This search targets a density of states near the Fermi level of 1.31 states/eV per atom (within 0.01 states/eV per atom) for PtIr (R-3m), varying the biaxial strain in the (10-10) plane. All runs use LDA in GPAW. Runs can be performed at -1.5, 0, +1.5 and +3 %, but not at any intermediate setting.

The first calculation, at +1.5 %, yields 1.34 states/eV per atom.

This is too high, and one run does not show which way to go, so we try +3 %, which gives 1.38 states/eV per atom.

Fitting a straight line to the last two runs gives about +0.4 %. Running at 0 %, the nearest setting, yields 1.27 states/eV per atom.

The target of 1.31 states/eV per atom lies between the results for 0 % and +1.5 %, which are neighbouring settings, but neither is within the tolerance. The closest is +1.5 %, with 1.34 states/eV per atom. A straight line between the two results reaches the target at about +0.9 %.